**How the mean nearest-neighbour distance of Li3PS4 (I-42m) responds to share of S replaced by Se**

This search looks for the share of S replaced by Se that brings the mean nearest-neighbour distance of Li3PS4 (I-42m) to 2.18 Å. A deviation of up to 0.01 Å is accepted. All runs use SevenNet-0+D3(BJ) in SevenNet. Only the settings 0, 25, 50, 75 and 100 % were available for the runs.

The starting point is 25 %. It gives 2.20 Å.

The value exceeds the target. A second run at 0 % is needed to find the direction. It yields 2.18 Å.

This is close enough to the target value of 2.18 Å. The search therefore ends.